# Search for a prescribed band gap among crystals that contain tin

HSE06@PBE calculations in GPAW 26.7.0, one candidate at a time, are used to find which of 13 crystals that contain tin reaches a band gap of 2.9 eV within 0.1 eV. The underlying crystal structures were obtained by relaxation with PBEsol. Already known for all candidates is the mean atomic mass, shown below.

```
candidate          mean atomic mass (u)
Cs2SnPbCl6 (P4/m)                    80
HfSi2SnO8 (Pmmm)                     40
Zn2SnO4 (Pbam)                       45
BaSn2PbO6 (Imm2)                     68
Zr2HfSnSe8 (I-4)                     93
SnF2 (P2_12_12_1)                    52
ZrSiGeSnO8 (P1)                      37
Si3Ge5Sn2 (C2)                       68
ZrSn2PbO6 (Fm-3m)                    63
HfSnPb2O6 (P4mm)                     81
SnPbO3 (R3c)                         75
Sn4SeS7 (R3m)                        65
HfSnO4 (P2_1/c)                      60
```

Earlier results show that crystals that contain tin with a higher mean atomic mass mostly have a smaller band gap. The selection follows this trend.

1. Sn4SeS7 is tried first, with a band gap of 1.7 eV.
2. The result falls short of the target. Next is SnF2, with a lower mean atomic mass of 52 u, which yields 4.1 eV.
3. Linear estimation suggests a mean atomic mass of about 58 u. Among those left, HfSnO4 (60 u) is closest, with a result of 4.4 eV.
4. The step to HfSnO4 went the wrong way, showing that the mean atomic mass is not all that counts. We continue. Since the value lies above the target, we turn to ZrSn2PbO6, whose mean atomic mass is higher at 63 u. It gives 2.9 eV.

This is the crystal sought, found after four runs.